Finding the pressure that gives Mn2FeSnC (P4/mmm) the wanted lattice parameter c

This entry tracks the search for the pressure that brings the lattice parameter c of Mn2FeSnC (P4/mmm) to 3.9010 Å, within 0.0020 Å, using PBE calculations in GPAW 26.7.0. Keep in mind that results exist only at 0, 2, 4 and 8 GPa.

A first calculation at 2 GPa comes out at 3.8889 Å. The value so far is too low. Since pressure usually shortens the lattice parameters, the next setting to try is 0 GPa, which gives 3.9022 Å. This is close enough to the target of 3.9010 Å, and the search ends after two runs.